Which of the crystals that contain antimony has the effective electron mass we want

Among 13 crystals that contain antimony, is there one whose effective electron mass comes to 0.28 mₑ, within 0.02 mₑ? The effective electron mass of each candidate is worked out in turn, using PBEsol in Quantum ESPRESSO.

Here are the candidates alongside their minimum direct gap, as found in earlier calculations.

```
candidate            minimum direct gap (eV)
BaSrScSbO6 (R3)                         3.63
Li3Sb (P6_3/mmc)                        1.83
Li2VSbO6 (R-3)                          2.00
Al3Ga2Sb2As3 (Cm)                       0.90
Li2TaSbO6 (R-3)                         3.43
InAlSb2 (Pmn2_1)                        0.45
NaSbO3 (P4/mbm)                         1.56
Ca4Sb2O (I4/mmm)                        1.11
Al2Ga2SbAs2P (Aem2)                     0.71
TaSbO5 (P2/m)                           1.53
CdSb2 (Pna2_1)                          0.62
PbSbAsO6 (P312)                         2.37
Ba2TaSbO6 (R-3)                         1.76
```

Previous results for crystals that contain antimony suggest a useful rule: where the minimum direct gap is larger, the effective electron mass is mostly larger too. The search makes use of this.

First up is Ca4Sb2O: its effective electron mass comes out at 0.20 mₑ.

To bring the value up, the next choice has a larger minimum direct gap: TaSbO5, at 1.53 eV, giving 0.29 mₑ.

The search ends with TaSbO5, which gives 0.29 mₑ and so meets the target, after two runs.